Among 13 crystals that contain arsenic, we look for one with a volume per atom of 19.383 Å³, to within 0.600 Å³. Each candidate is calculated in turn with r2SCAN+rVV10, using VASP. The following table shows the mean atomic mass, which is known for every candidate.

\begin{tabular}{lrr}
\hline
candidate & structure & mean atomic mass (u) \\
\hline
AsP & R3m & 52.9 \\
AlIn2SbAs2 & Imm2 & 88.0 \\
Ga2AsP & Pmn2\_1 & 61.3 \\
Ti3AsO2 & P-3m1 & 41.8 \\
Ga2In2AsP3 & Pm & 67.1 \\
GaInSbAs & Pmm2 & 95.3 \\
Ca3Ag3AsP2 & P-62m & 64.5 \\
Al2GaSbAs2 & P3m1 & 65.9 \\
AlBAs2 & P-3m1 & 46.9 \\
RuAs2 & Pnnm & 83.6 \\
BAs & zinc blende & 42.9 \\
GaAlAs2 & P-4m2 & 61.6 \\
Ga6AsN5 & R32 & 46.9 \\
\hline
\end{tabular}

In earlier results for crystals that contain arsenic, the mean atomic mass and the volume per atom mostly rise together: a higher mean atomic mass tends to come with a larger volume per atom. This informs which candidate we take. For Ga2AsP, the first candidate, the volume per atom is 21.270 Å³. That is too high, so we turn to a crystal with a lower mean atomic mass: AsP, whose mean atomic mass is 52.9 u. It gives 19.075 Å³. With this crystal the target of 19.383 Å³ is met, and the search ends after two runs.